**Maximum zone-centre phonon frequency without LO shift of Si7Ge (Cm) and the pressure required for a given value**

At what pressure does the maximum zone-centre phonon frequency without LO shift of Si7Ge (Cm) reach 506.3 cm⁻¹, within 0.6 cm⁻¹? Calculations with PBEsol in the unnamed plane-wave code are used to answer this. The available runs are limited to the settings 0, 0.5, 1, 1.5 and 2 GPa.

At 0 GPa, the starting point, the result is 500.8 cm⁻¹. The search began at the end of the range. That first value was too low. So the remaining settings all lie on one side. Next comes 0.5 GPa, which gives 503.6 cm⁻¹.

From the last two runs, a linear estimate puts the target at about 0.98 GPa. At 1 GPa, the nearest setting to this, the result is 506.5 cm⁻¹. That result lies within the tolerance, and the search is complete.

The following table gives every run, in the sequence in which it was performed.

| pressure (GPa) | max. phonon at Γ, no LO shift (cm⁻¹) |
|---|---|
| 0 | 500.8 |
| 0.5 | 503.6 |
| 1 | 506.5 |